### Tuning the mean nearest-neighbour distance of GdN (rock salt) by thickness of a film with (001) faces

Goal: a mean nearest-neighbour distance of 2.3261 Å for GdN (rock salt), within 0.0050 Å, set by thickness of a film with (001) faces. All runs are SevenNet-0 calculations in SevenNet. The answer must come from runs at 4.9, 9.8, 14.8 and 19.7 Å, since these are the only settings that can be computed.

A first calculation at 14.8 Å yields 2.3961 Å. The result exceeds the target. A second run at 9.8 Å, to find the direction, gives 2.3631 Å. The last step went the right way but not far enough. The next run, at 4.9 Å, gives 2.3268 Å. The target is met within the tolerance, which ends the search.